**Picking a crystal by its maximum gap near the Fermi level: a look at gallium-doped crystals**

The search is for one of 10 gallium-doped crystals with a maximum gap near the Fermi level of 3.884 eV, give or take 0.100 eV. Each candidate is calculated in turn with r2SCAN in VASP. Earlier calculations already give the distance to the site's neighbours of each candidate, as listed below.

```
candidate   crystal structure                      defect  mean distance to neighbours (Å)
GeSn3O8                  Cmmm  Ga-doped, cell of 24 atoms                           1.9987
Ge2SiN4                 I-42d  Ga-doped, cell of 28 atoms                           1.9135
ScTaSi2O8               I-4m2  Ga-doped, cell of 36 atoms                           1.7956
Sc2AlIn3N6                 Pm  Ga-doped, cell of 24 atoms                           2.3083
Pb5Se4S                  R-3m  Ga-doped, cell of 30 atoms                           2.9054
InAlN2                   P3m1  Ga-doped, cell of 36 atoms                           1.9468
SiSn              zinc blende  Ga-doped, cell of 32 atoms                           2.4406
Si3Ge3N8                   P3  Ga-doped, cell of 28 atoms                           1.8975
BaSi6N8O                 Imm2  Ga-doped, cell of 32 atoms                           1.8550
AlIn2Sb3                I-4m2  Ga-doped, cell of 30 atoms                           2.6961
```

The choice is guided by a pattern seen earlier in gallium-doped crystals. Those whose distance to the site's neighbours is larger mostly have a smaller maximum gap near the Fermi level. First up is Ga-doped Sc2AlIn3N6, and its maximum gap near the Fermi level is 2.366 eV. The result is below the target, so we turn to a crystal with a smaller distance to the site's neighbours, namely Ga-doped Si3Ge3N8 (1.8975 Å), which gives 3.451 eV. That is too low, so the next pick has a smaller distance to the site's neighbours: Ga-doped ScTaSi2O8, at 1.7956 Å. It gives 3.850 eV. This crystal fits the target of 3.884 eV, and the search ends here.